This section follows a search for the biaxial strain in the (110) plane at which the volume per atom of NbTl3Se4 (I-43m) equals 33.0 Å³ within 0.1 Å³, using PBE in VASP. The calculations can only be run at the following settings: -2, -1, 0, +1 and +2 %.

At 0 %, the starting point, the result is 32.5 Å³. Our current result is too low. We know from physics that stretching a crystal usually gives it more volume. This points to +2 % as the next setting, and the calculation gives 33.0 Å³. This is within the tolerance of the target, so the search ends here.